At which strain along [100] under uniaxial stress does the uniaxial stress of Sn4PbSe5 (I4/mmm) come to 0.4 GPa, within 0.1 GPa? This was determined from PET-OMAD-S calculations in UPET 0.3.1. Within this study, runs can be made at -2.4, -1.2, +1.2 and +2.4 % and at no other setting.

A first calculation at +2.4 % results in 0.9 GPa. At this stage the result was too high. It is known that more stretching needs more tensile stress, so −1.2 % was chosen next, giving −0.4 GPa. Linear estimation from the last two results places the target near +1.0 %, so we ran +1.2 %, which yields 0.4 GPa. No further settings were tried, as this value falls within the tolerance. The search thus required three runs.